Target: a Fermi velocity of 2.891 ×10⁵ m/s, within 0.080 ×10⁵ m/s. Candidates: 12 crystals of the Cu3Au type. Each is calculated with AM05 in VASP, one at a time.

The mean nearest-neighbour distance of each candidate is known from earlier calculations:

| candidate | mean nearest-neighbour distance (Å) |
|---|---|
| V3Ag | 2.7009 |
| YNi3 | 2.6822 |
| Co3Pt | 2.5445 |
| YPt3 | 2.8665 |
| HfRh3 | 2.7441 |
| Ni3Si | 2.4431 |
| FeNi3 | 2.4627 |
| MnPt3 | 2.7315 |
| TaCo3 | 2.5329 |
| V3Zn | 2.6413 |
| Ti3Mn | 2.7786 |
| YPd3 | 2.8678 |

Earlier results for crystals of the Cu3Au type show that those with a larger mean nearest-neighbour distance mostly have a higher Fermi velocity. This guides the choice.

A first calculation on MnPt3 gives 3.851 ×10⁵ m/s. This is too high. A crystal with a smaller mean nearest-neighbour distance is next: Co3Pt, with 2.5445 Å. It gives 3.294 ×10⁵ m/s. The value is above the target, so we pick a smaller mean nearest-neighbour distance. FeNi3 has 2.4627 Å and gives 2.858 ×10⁵ m/s. This meets the target of 2.891 ×10⁵ m/s. The search ends here.